The task is to find the share of Ti replaced by Zr at which the lattice parameter a of TiSiGe (F222) reaches 5.044 Å, to within 0.010 Å. Calculations with r2SCAN in the unnamed plane-wave code are used to answer it. For this study, calculations are possible at 0, 25, 50, 75 and 100 % and at no other setting.

We began at 25 %, which gives 4.979 Å.

The value is below the target. With only one point the direction is unknown, so we tried 0 %, which gives 4.902 Å.

A straight line through the last two runs reaches the target at about 46 %. The nearest available setting is 50 %, which gives 5.049 Å.

This meets the target of 5.044 Å within tolerance. The search is complete after three runs.